This entry determines the biaxial strain in the (001) plane at which Hf6CoNi3Si6 (Cm) attains a density of 10.21 g/cm³, within a tolerance of 0.02 g/cm³. The calculations use PBEsol and were run in VASP. Only the settings -1.5, -0.75, 0, +0.75 and +1.5 % are accessible to calculation.

The initial run is made at -0.75 %. It gives 10.42 g/cm³.

The value obtained so far is too high. Since stretching a crystal usually lowers its density, the next run is made at +0.75 %, which gives 10.22 g/cm³.

The result is thus close enough to the target, and the search is complete after two runs.